We look for a crystal with an electron affinity of 4.20 eV, give or take 0.02 eV, among 10 films that contain indium. The calculations use PBEsol in GPAW 26.7.0 and are done for one candidate at a time.

For each candidate, the band gap is available from earlier calculations, as listed here.

| candidate | crystal structure | film | band gap (eV) |
|---|---|---|---|
| InAs(110) | zinc blende | 10.7 Å | 0.634 |
| GaInN2(11-20) | P3m1 | 6.7 Å | 0.977 |
| AlInAs2(11-20) | R3m | 12.5 Å | 0.975 |
| InAlN2(010) | Pmc2_1 | 17.3 Å | 1.014 |
| GaInAs2(010) | Cm | 10.4 Å | 0.745 |
| Al2In3SbP4(010) | Cm | 8.2 Å | 1.202 |
| YScInN3(010) | Imm2 | 7.0 Å | 1.156 |
| AlIn2Sb2P(010) | Imm2 | 8.8 Å | 0.381 |
| In2BAs3(11-20) | P3m1 | 8.0 Å | 0.641 |
| Ga2In2SbAsP2(11-20) | – | 8 Å, Sb at the surface | 1.307 |

Since earlier results for films that contain indium show the electron affinity mostly falling as the band gap rises, we choose candidates with this in mind.

Our first choice is GaInAs2(010), which gives 4.16 eV. We are below the target, so we move to In2BAs3(11-20), with a smaller band gap of 0.641 eV. Its result is 4.21 eV. The result fits the target of 4.20 eV, so this is the crystal we wanted. In all, the search took two runs.